# ZrSnPb2O6 (Pmm2): finding the biaxial strain in the (001) plane for a given minimum direct gap

Question: at which biaxial strain in the (001) plane does the minimum direct gap of ZrSnPb2O6 (Pmm2) reach 4.64 eV, within 0.01 eV? Calculations with DD-RSH-CAM in VASP 6.6.1 answer it. Structures: relaxed first with HSE06, a separate method. Runs can be made only at -1, 0, +1 and +2 %. Settings in between cannot be run.

The search begins at 0 %, with a result of 4.61 eV.

A second run is needed to find the direction, since the value is too low. At +1 % it gives 4.57 eV.

From the last two runs, a straight line puts the target at about -0.7 %. At -1 % the value is 4.64 eV.

The tolerance is met. The search stops here.